The task is to find which of 8 crystals of space group P3m1 that contain tin has a Young's modulus of 85 GPa, within 10 GPa. We shall calculate the Young's modulus with GFN1-xTB in tblite 0.8.0, taking one candidate after another.

Before we begin, it helps to look at the mean nearest-neighbour distance of each candidate, known from earlier calculations.

| candidate | mean nearest-neighbour distance (Å) |
|---|---|
| Si7Ge2Sn7 | 2.55 |
| Si2GeSn3 | 2.53 |
| Si4SnC5 | 1.93 |
| Si5SnC6 | 1.93 |
| SiGe2Sn3 | 2.62 |
| Si5Ge6Sn | 2.47 |
| Si4GeSn | 2.44 |
| Si4SnC3 | 1.96 |

For crystals of space group P3m1 that contain tin, earlier results suggest that the Young's modulus is mostly lower where the mean nearest-neighbour distance is larger. This is our guide in choosing the next candidate.

1. First, Si5SnC6: the calculation gives 309 GPa.
2. Since the value is too high, we look for a larger mean nearest-neighbour distance. Si7Ge2Sn7 has 2.55 Å, and its result is 47 GPa.
3. Using a linear estimate from the last two results, the target should lie at a mean nearest-neighbour distance of about 2.46 Å. The nearest candidate left is Si5Ge6Sn, at 2.47 Å, which gives 87 GPa.

The result is near enough to 85 GPa, and this crystal is the one we wanted.